For 8 films with (110) faces, the task is to find one whose ionisation energy equals 7.8 eV within 0.1 eV, by calculating the ionisation energy of single candidates in SIESTA with PW91. Prior to these calculations, the structures had been relaxed using PBE. Values of band gap from earlier calculations are given for all candidates in the following table.

<table>
<tr><th>candidate</th><th>crystal structure</th><th>film</th><th>band gap (eV)</th></tr>
<tr><td>InBi(110)</td><td>zinc blende</td><td>4.8 Å</td><td>0.8</td></tr>
<tr><td>SiGe(110)</td><td>zinc blende</td><td>6.0 Å, H-capped</td><td>1.6</td></tr>
<tr><td>AlP(110)</td><td>zinc blende</td><td>11.7 Å</td><td>1.3</td></tr>
<tr><td>Ga3AsP2(110)</td><td>–</td><td>12 Å, As at the surface</td><td>1.1</td></tr>
<tr><td>InAs(110)</td><td>zinc blende</td><td>6.5 Å</td><td>0.6</td></tr>
<tr><td>NbBO4(110)</td><td>I4_1/amd</td><td>4.4 Å</td><td>2.4</td></tr>
<tr><td>CsKTe3(110)</td><td>Cmc2_1</td><td>6.9 Å</td><td>1.1</td></tr>
<tr><td>GaSb(110)</td><td>zinc blende</td><td>17.6 Å</td><td>0.4</td></tr>
</table>

In earlier results for films with (110) faces, the band gap and the ionisation energy mostly rise together: a larger band gap goes with a higher ionisation energy. This trend is used in selecting the next candidate. The search begins with InBi(110), giving 4.3 eV. Being below the target, the result points to a larger band gap. For NbBO4(110) (band gap 2.4 eV), the calculation gave 7.8 eV. This crystal reproduces 7.8 eV within the tolerance and is therefore the one that was looked for.